# Crystals of two elements: locating a crystal with a prescribed maximum atomic spin moment

From 10 crystals of two elements, a crystal with a maximum atomic spin moment of 1.85 μB, within 0.09 μB, was sought. Each candidate was calculated individually with PBEsol in Quantum ESPRESSO. Prior to these calculations, the structures were relaxed with PBE.

Previously calculated values of the density of states near the Fermi level for the candidates are summarised below.

```
candidate	structure	DOS within 0.2 eV of the Fermi level (states/eV per atom)
FeCo	CsCl type	0.64
MnO	rock salt	0.46
Ni3Ag	Fm-3m	1.63
Co7Ir3	P3m1	1.11
CoCu2	I4/mmm	0.84
VO2	P4_2/mnm	0.52
FePd	R-3m	0.93
V3Ga	Pm-3n	1.92
Fe5Ni3	Cmmm	0.80
CoPt	CsCl type	1.73
```

Earlier results for crystals of two elements had shown a tendency for those with a higher density of states near the Fermi level to have a smaller maximum atomic spin moment, and the search made use of this.

For FeCo, the first crystal calculated, the result was 2.82 μB. The value was above the target. A crystal with a higher density of states near the Fermi level, Co7Ir3 at 1.11 states/eV per atom, was calculated next and yielded 1.85 μB. This crystal met the requirement, and the search ended after two runs.